Our question concerns ScIn3O6 (R3): which biaxial strain in the (0001) plane yields a mean nearest-neighbour distance of 2.1205 Å within 0.0010 Å? We proceed by running PBE calculations in SIESTA 5.4.2. Calculations are available only at -2.25, -1.5, -0.75 and 0 %, so the answer has to be one of these settings.

At 0 %, the starting point, the result is 2.1351 Å. -0.75 % is the next choice: the value is too high, and stretching a crystal usually moves its atoms apart. It yields 2.1271 Å. A linear estimate based on the last two results gives about -1.37 %. The closest setting available is -1.5 %, and there the result is 2.1198 Å. This is within the tolerance, so the search ends here.